Let's find, for LiCoF4 (P2_1/c), the strain along [010] under uniaxial stress at which the uniaxial stress is 0.601 GPa, allowing 0.060 GPa either way. The calculations are done with SevenNet-l3i5 in SevenNet. The runs available to us cover -2, -1, +1 and +2 %, and nothing in between.

Our first run is at −2 %, and it returns −0.633 GPa. Here is the reasoning. The value is too low, and more stretching needs more tensile stress. Following that, we pick +1 % and get 0.297 GPa. A straight line through the last two runs hits the target at about +2.0 %. The nearest available setting is +2 %, and there we get 0.590 GPa. Close enough to 0.601 GPa, and the search ends after three runs.